Screening crystals of space group P-4m2 by elastic constant C44

Among 11 crystals of space group P-4m2, which one has an elastic constant C44 of 91 GPa (within 1 GPa)? We compute candidates singly with PET-OMAD-S in UPET.

The table below lists the mean nearest-neighbour distance for each candidate, taken from earlier calculations.

| candidate | mean nearest-neighbour distance (Å) |
|---|---|
| Hg2SeS | 2.577 |
| Ga6BiSb5 | 2.655 |
| ZnCdSe2 | 2.499 |
| Ga3InAs4 | 2.482 |
| GePbC2 | 2.075 |
| Zn2TeS | 2.427 |
| GaAlP2 | 2.361 |
| Ga4AsP3 | 2.370 |
| GaIn3As2P2 | 2.523 |
| Na2InCuP2 | 2.707 |
| Ga2AsP | 2.388 |

We let earlier results guide the choice: for crystals of space group P-4m2, the elastic constant C44 is mostly lower where the mean nearest-neighbour distance is larger. First we compute ZnCdSe2 and find an elastic constant C44 of 29 GPa. The result falls short of the target. Next comes GePbC2, whose mean nearest-neighbour distance is smaller at 2.075 Å, and it yields 91 GPa. That matches the target 91 GPa within the tolerance, and the search stops at this crystal after two runs.